Calculations with CHGNet 0.3.0 in the chgnet package are used to find the strain along [100] under uniaxial stress at which Zn2CdSeS2 (I-4m2) has a volume per atom of 23.45 Å³. A deviation of up to 0.01 Å³ is accepted. The search is limited to the settings -1, 0, +1 and +2 %, since runs are possible there and nowhere else.

Starting at 0 %, the calculation gives 23.35 Å³. So far the result is too low. It is known that stretching a crystal usually gives it more volume. This points to +2 % as the next setting, which gives 23.49 Å³.

A straight line through the last two points crosses the target at about +1.4 %. Of the available settings, +1 % is nearest. It gives 23.42 Å³. The search ends without a match. Between +1 % and +2 %, two adjacent settings, the result passes 23.45 Å³, yet neither lands within the tolerance. +1 % comes closest, giving 23.42 Å³. Interpolating linearly between them gives a setting of about +1.4 %.